## Target density for Ti2PbC (P6_3/mmc): search over the biaxial strain in the (0001) plane

The density of Ti2PbC (P6_3/mmc) is to be brought to 8.68 g/cm³, within 0.02 g/cm³, by choice of the biaxial strain in the (0001) plane. Runs at several settings are calculated with PET-OMAD-S in UPET. Runs can be performed at the following settings only: -1.5, -0.75, 0, +0.75 and +1.5 %.

A first run at +0.75 % gives 8.51 g/cm³. Because stretching a crystal usually lowers its density, a value that is too low indicates on which side the next setting should lie. The setting 0 % was taken and yielded 8.60 g/cm³. The last two runs are joined by a straight line, which meets the target at about -0.67 %. The nearest setting, -0.75 %, gives 8.68 g/cm³. The result lies close enough to the target, and no further runs are needed. In total, three runs were made.